Find, among 9 crystals with the fluorite structure, one with a formation energy of -0.3671 eV/atom within 0.0900 eV/atom. Each candidate is calculated in turn with SCAN in VASP.

Below, mean nearest-neighbour distance for each candidate, taken from earlier calculations.

```
candidate  mean nearest-neighbour distance (Å)
CoGe2                                    2.416
HfO2                                     2.172
SiO2                                     1.957
HfSi2                                    2.687
CoCu2                                    2.379
CoSi2                                    2.295
NiSi2                                    2.328
MoSi2                                    2.515
RuSi2                                    2.433
```

Earlier results for crystals with the fluorite structure show mean nearest-neighbour distance and formation energy mostly rising together: a larger mean nearest-neighbour distance, a higher formation energy. The next candidate is chosen accordingly.

We start with HfSi2: 0.3253 eV/atom.

Since the value is too high, MoSi2 follows, its mean nearest-neighbour distance being smaller at 2.515 Å. It yields 0.4552 eV/atom.

MoSi2 goes the wrong way, contrary to the rule of thumb. So mean nearest-neighbour distance is not the whole story. We go on. Since the value is too high, CoCu2 follows, its mean nearest-neighbour distance being smaller at 2.379 Å. It yields 0.5266 eV/atom.

The result for CoCu2 moved away from the target, against the rule of thumb, so mean nearest-neighbour distance is not all that counts. The search goes on. Since the value is too high, CoSi2 follows, its mean nearest-neighbour distance being smaller at 2.295 Å. It yields -0.4234 eV/atom.

This is the one looked for. It agrees with -0.3671 eV/atom within the tolerance.